The question here is which of 10 crystals that contain indium has a formation energy of -1.212 eV/atom, within 0.080 eV/atom. The formation energy is calculated with SevenNet-l3i5 in SevenNet 0.13.0, for one candidate at a time.

For each of the candidates, the volume per atom has been determined in previous calculations. The values are as follows.

| candidate | structure | volume per atom (Å³) |
|---|---|---|
| Ga4In2As3P3 | Cm | 24.0 |
| AlGa4InSb6 | P3m1 | 31.1 |
| NbInO4 | Cmmm | 12.9 |
| ScGa2InO6 | R3 | 11.3 |
| InN | zinc blende | 16.2 |
| AlIn2SbN4 | I-4 | 15.0 |
| Y4AlInN6 | Pmmn | 13.6 |
| InAgO | P4/mmm | 17.4 |
| InBiSO2 | I4mm | 17.0 |
| In6Sb3As2P | P31m | 32.5 |

Among crystals that contain indium, a larger volume per atom has mostly gone together with a higher formation energy in earlier results. The search makes use of this tendency. We begin with Ga4In2As3P3, for which the calculation gives -0.324 eV/atom. This is too high, so a crystal with a smaller volume per atom comes next: InN, whose volume per atom is 16.2 Å³. It gives 0.064 eV/atom. The result for InN has moved away from the target, against the rule of thumb, so the volume per atom cannot be all that counts. The search nevertheless goes on. As the last result is too high, we move to NbInO4, whose volume per atom is smaller at 12.9 Å³, and obtain -2.109 eV/atom. A linear estimate through the last two points gives a volume per atom of about 14.3 Å³ for the target. The remaining candidate closest to this is AlIn2SbN4, with 15.0 Å³, and the calculation gives -0.098 eV/atom. Taking the last two results as lying on a straight line, one expects the target near a volume per atom of 13.8 Å³. We therefore calculate Y4AlInN6, whose volume per atom of 13.6 Å³ is the closest left, and obtain -1.180 eV/atom. This is the crystal that was sought, and the search ends here.